### A crystal with a chosen Fermi velocity among crystals that contain tellurium

To find, among 15 crystals that contain tellurium, the one with a Fermi velocity of 2.71 ×10⁵ m/s, within 0.20 ×10⁵ m/s, I calculated the candidates one by one using LDA in GPAW. The geometries come from an earlier relaxation with rev-vdW-DF2, not from these calculations. The table below lists the mean atomic mass of each candidate, which was already known.

| candidate | structure | mean atomic mass (u) |
|---|---|---|
| CdSnTeSe | R3m | 109.4 |
| PtTe | R-3m | 161.3 |
| FeCuTeSe | Pmm2 | 81.5 |
| HgTe2C | R3m | 117.0 |
| GaAgTe2 | R3m | 108.2 |
| FeTe | P4/nmm | 91.7 |
| AgInTe2 | R3m | 119.5 |
| ReTe2 | R3m | 147.1 |
| PtTe2 | CdI2 type | 150.1 |
| PdTe2 | CdI2 type | 120.5 |
| GaTe | zinc blende | 98.7 |
| Fe2TeSe | P4mm | 79.6 |
| CdTe2C | R3m | 94.9 |
| NiPtTeS | R3m | 103.4 |
| SnTeSe | P3m1 | 108.4 |

Since earlier results for crystals that contain tellurium show that a higher mean atomic mass mostly comes with a higher Fermi velocity, I let this guide the choice.

The first candidate was CdSnTeSe, with a Fermi velocity of 5.14 ×10⁵ m/s.

That is too high, so next I took a crystal with a lower mean atomic mass: Fe2TeSe, whose mean atomic mass is 79.6 u. It gave 2.40 ×10⁵ m/s.

A linear estimate from the last two results gives a mean atomic mass of roughly 83.0 u, so I took FeCuTeSe, the nearest of those left at 81.5 u, and got 2.57 ×10⁵ m/s.

That matches 2.71 ×10⁵ m/s, so this crystal is the one the search was after.